Using PBEsol in VASP 6.6.1, we calculate the shear modulus of 10 crystals that contain niobium one after the other until one of them comes within 3.0 GPa of 214.8 GPa.

We start from results that are already available. Earlier calculations give the following values of volume per atom for the candidates.

\begin{tabular}{lrr}
\hline
candidate & structure & volume per atom (Å³) \\
\hline
NbAl2Ru3 & P-3m1 & 14.0 \\
TaNbAs2 & Imm2 & 17.1 \\
NbAlRu2 & Heusler & 14.3 \\
Li3NbTe3Se & R3m & 33.0 \\
Nb3Cu & Cmmm & 16.0 \\
NbAu3 & P4/mmm & 17.0 \\
CsLiNb2O6 & P4/mmm & 12.9 \\
Ca2NbAlO6 & Fm-3m & 11.2 \\
NbAlNi2 & Heusler & 13.0 \\
TiNb2C3 & P-3m1 & 10.7 \\
\hline
\end{tabular}

In crystals that contain niobium, as earlier results show, the shear modulus mostly decreases as the volume per atom becomes larger. This served as our guide in the search.

Our first candidate, Nb3Cu, gives a shear modulus of 50.6 GPa. Too low, so we move to a smaller volume per atom. The candidate TiNb2C3 has 10.7 Å³ and gives 213.9 GPa. Since this crystal meets the target, we stop here.